Which of 10 crystals that contain tantalum has a formation energy of -0.9152 eV/atom, within 0.1000 eV/atom? We calculate the formation energy one candidate at a time with PBE in SIESTA 5.4.2.

The candidates and their known mean atomic masses are as follows.

```
candidate  structure  mean atomic mass (u)
TaAl           P-3m1                103.97
HfTaGe2O8       C222                 52.72
LaTaO4          P2/c                 63.98
Ti2TaC3        P-3m1                 52.12
Sc2TaNbN4      P-6m2                 52.47
Ta2CN           Pmm2                 96.98
TaNb3C4         Cmmm                 63.46
HfTaV4          R-3m                 93.87
NaLiTa2O6      Fm-3m                 48.78
TiTa2          P-3m1                136.59
```

Earlier results for crystals that contain tantalum show that those with a higher mean atomic mass mostly have a higher formation energy. This guides the choice of candidates.

For LaTaO4, the first candidate, the result is -3.4094 eV/atom.

The value lies below the target. Next is TiTa2, whose mean atomic mass of 136.59 u is higher, and it gives 0.0382 eV/atom.

Above target, so we choose a lower mean atomic mass. Ta2CN (96.98 u) gives -0.8477 eV/atom.

Here the search ends, since this is the crystal that was looked for.